The biaxial strain in the (11-20) plane at which Ru (hcp) reaches a given mean nearest-neighbour distance

Question: at which biaxial strain in the (11-20) plane does the mean nearest-neighbour distance of Ru (hcp) reach 2.587 Å, within 0.004 Å? Calculations with WC in SIESTA 5.4.2 answer it. Only the following settings are available: -3.6, -2.4, -1.2 and 0 %.

First run: -3.6 %, giving 2.563 Å. Because stretching a crystal usually moves its atoms apart and the current value is too low, the next setting to try is -2.4 %. This yields 2.587 Å. The target was 2.587 Å. This result is within the tolerance, so the search ends.